To find the biaxial strain in the plane normal to [001] that brings the minimum direct gap of Li2Se (antifluorite) to 3.47 eV within 0.01 eV, a series of PBE calculations was run in the unnamed plane-wave code. Calculations are, however, available only at -3, -2.5, -2, -1.5, -1, -0.5, 0, +0.5, +1.5, +2, +2.5 and +3 %, so the answer must be drawn from these settings alone.

At 0 %, the calculation yields 3.38 eV. As the value is below the target and the direction is not yet known, a second point is taken at -1.5 %, giving 3.44 eV. The change was in the right sense but too small, and -2 %, beyond the last setting, is tried next. This yields 3.47 eV. The result lies within the tolerance, so no further runs are needed.